# Matching a required volume per atom among crystals of space group R-3m

Goal: a volume per atom of 19.801 Å³, within 0.600 Å³, among 10 crystals of space group R-3m. Candidates are run singly with PBEsol in VASP 6.6.1.

Mean atomic mass is already known for each candidate:

| candidate | mean atomic mass (u) |
|---|---|
| HfVN2 | 64.36 |
| ScAlIn2N4 | 44.70 |
| Sc3GaN4 | 32.58 |
| ScGaAs2 | 66.13 |
| Sn4TeSe3 | 104.92 |
| Sc2Al2GaN5 | 28.36 |
| NaAgBr2 | 72.67 |
| Mg6ZnS7 | 31.12 |
| Fe2NiPt | 91.37 |
| Al3Co | 34.97 |

For crystals of space group R-3m, earlier results link a higher mean atomic mass to a larger volume per atom in most cases. This trend guides which candidate comes next.

Candidate one, NaAgBr2, yields 24.406 Å³.

ScAlIn2N4 follows, chosen for its lower mean atomic mass of 44.70 u. Result: 11.183 Å³.

A straight line through the last two results puts the target at a mean atomic mass of about 62.93 u. Closest among those left is HfVN2 (64.36 u), which gives 9.943 Å³.

For HfVN2, the result departs from the target despite its mean atomic mass. The search goes on. ScGaAs2 follows, chosen for its higher mean atomic mass of 66.13 u. Result: 19.550 Å³.

This is close enough to 19.801 Å³. The crystal sought has been found after four runs.